Among 11 crystals of space group Cm, which one has a band gap of 0.480 eV, to within 0.080 eV? Candidates are calculated one after the other with PBE+D3(BJ) in GPAW. The crystal structures used in these calculations had previously been relaxed with PBE.

Each candidate is listed below together with its mean atomic mass, which is already known.

| candidate | mean atomic mass (u) |
|---|---|
| Al2Ga3InAs4N2 | 59 |
| GaInAs2 | 84 |
| Ga2Cd3GeO8 | 48 |
| ZnSn2PbO6 | 61 |
| Al2GaIn3N6 | 46 |
| Ga3In3Sb4P2 | 92 |
| Al5Sb2As2P | 56 |
| In5Sb2As2P | 100 |
| Al3GaIn2N6 | 39 |
| Ga5Sb2As2P | 77 |
| AlB7N8 | 13 |

In earlier results for crystals of space group Cm, those with a higher mean atomic mass have mostly shown a smaller band gap. The search makes use of this relation when selecting candidates. Starting with Ga5Sb2As2P, the result obtained is 0.000 eV. Being below the target, this result points to a crystal with a lower mean atomic mass. Al2Ga3InAs4N2, whose mean atomic mass is 59 u, gives 0.000 eV. Since the result falls short of the target, the next candidate should have a lower mean atomic mass. Ga2Cd3GeO8, at 48 u, is selected and yields 0.344 eV. A linear estimate from the two most recent results puts the target near a mean atomic mass of 44 u. The nearest remaining candidate is Al2GaIn3N6 (46 u), which yields 0.816 eV. After four runs, the workflow stops with no result in the required range. The selection rule, applied to the values computed so far, indicates a mean atomic mass between 46 u and 48 u for the wanted crystal. None of the candidates not yet computed lies in this range. The value closest to it is 0.344 eV, obtained for Ga2Cd3GeO8.